Calculations with MACE-MPA-0 in MACE are used to answer one question: at which biaxial strain in the (001) plane does LaScAl2O6 (Imm2) reach a mean nearest-neighbour distance of 1.980 Å, within 0.002 Å? Not every setting can be computed. The runs are limited to -1.6, -0.8, 0, +0.8 and +1.6 %.

A first calculation at 0 % gives 1.977 Å. Here the result is too low. Since stretching a crystal usually moves its atoms apart, we can tell where to look rather than guess. The next run uses +0.8 %, and it yields 1.985 Å. No available setting meets the target. Between the neighbours 0 % and +0.8 % the result crosses 1.980 Å, but both miss it by more than the tolerance. The nearer one is 0 %, which gives 1.977 Å. Drawing a straight line between them, we would expect the target at about +0.30 %.